# Finding the biaxial strain in the (0001) plane that gives MgTe (wurtzite) the wanted density

We seek the biaxial strain in the (0001) plane at which MgTe (wurtzite) attains a density of 3.883 g/cm³ to within 0.008 g/cm³, determining it through LDA calculations in SIESTA. Only the settings -3.6, -2.4, -1.2 and 0 % are accessible to the calculations, which restricts the comparison to these points.

The search begins at 0 %, where the result is 3.831 g/cm³.
The result so far was too low, and since stretching a crystal usually lowers its density, the next run used -2.4 %, which gave 3.934 g/cm³.
Drawing a straight line through the last two points suggests roughly -1.2 %, so the run is made at the nearest setting, -1.2 %, which yields 3.881 g/cm³.
This value is within the tolerance of the target, so no further runs were needed, and the search was complete after three runs.

The following table gathers all of the runs just described, kept in their original sequence.

| strain (%) | density (g/cm³) |
|---|---|
| 0 | 3.831 |
| -2.4 | 3.934 |
| -1.2 | 3.881 |